### Finding the biaxial strain in the (11-20) plane at which Mn3Pt2W3 (P-6m2) reaches a target strain normal to the plane

Using PBEsol in VASP, we look for the biaxial strain in the (11-20) plane that brings the strain normal to the plane of Mn3Pt2W3 (P-6m2) to −1.46 %, within 0.30 %. We're limited here, because the only settings available for a run are -3, -1.5, +1.5 and +3 %.

We start at −1.5 %, which gives 1.55 %. What we have so far is too high. Physics helps here: a crystal that is stretched in a plane usually gets thinner across it. Following that, the next setting is +3 %, and it gives −2.31 %. A straight line through the last two runs reaches the target at about +2.0 %. The nearest setting we can use is +1.5 %, and it gives −1.27 %. That result is within the tolerance, and the search ends.